The question in this section is which of 13 crystals that contain tellurium has a Young's modulus of 278.74 GPa, to within 6.00 GPa. The Young's modulus was calculated one candidate at a time with PET-OMat-S in UPET. Earlier calculations give the volume per atom for every candidate, as shown in the following table.

| candidate | structure | volume per atom (Å³) |
|---|---|---|
| Mn3CdTe4 | P-43m | 33.23 |
| ZnCd7Te4Se2S2 | Pm | 31.16 |
| Ba2FeTeO6 | Fm-3m | 14.24 |
| FeTeS | Pmn2_1 | 17.39 |
| ZnHg2Te3 | C2 | 31.77 |
| MnCdTe2 | Pmn2_1 | 34.11 |
| Zn3Te2Se | C222 | 24.77 |
| InTe | NiAs type | 31.53 |
| Zn6TeSe3S2 | Cm | 23.33 |
| Sn2PbTe2Se | P2_1/m | 31.94 |
| Fe4TeS7 | R3 | 14.06 |
| Li2Ga2TeSe3 | Fmm2 | 25.26 |
| Pb6Te2SeS3 | P2/m | 30.34 |

Earlier results for crystals that contain tellurium show that those with a larger volume per atom mostly have a lower Young's modulus, and this was used to guide the choice of candidates.

For the first candidate, Mn3CdTe4, the Young's modulus is 33.23 GPa.

The result falls short of the target, so Ba2FeTeO6 was chosen for its smaller volume per atom (14.24 Å³). It gives 90.73 GPa.

The value is below the target, so the next candidate has a smaller volume per atom. This is Fe4TeS7 (14.06 Å³), which gives 281.72 GPa.

This is within the tolerance, so this crystal is the one that was being looked for.